Finding the biaxial strain in the (010) plane at which BaPI (Cc) reaches a target density

At which biaxial strain in the (010) plane does the density of BaPI (Cc) reach 4.399 g/cm³, within 0.006 g/cm³? This question is answered by calculations with PBE in the unnamed code. Calculations can be carried out only at the following settings: 0, +0.8, +1.6 and +2.4 %.

The first run, at 0 %, gives 4.442 g/cm³. The value obtained so far is too high. Since stretching a crystal usually lowers its density, the next run uses +0.8 %, which gives 4.414 g/cm³. The last two runs suggest, by a linear estimate, a setting of about +1.23 %. The closest one available is +1.6 %, and it yields 4.386 g/cm³. Since +0.8 % and +1.6 % are neighbouring settings whose results bracket the target of 4.399 g/cm³, and neither result is within the tolerance, no available setting satisfies the condition. The nearest result is 4.386 g/cm³, obtained with +1.6 %. By linear interpolation the target corresponds to about +1.23 %.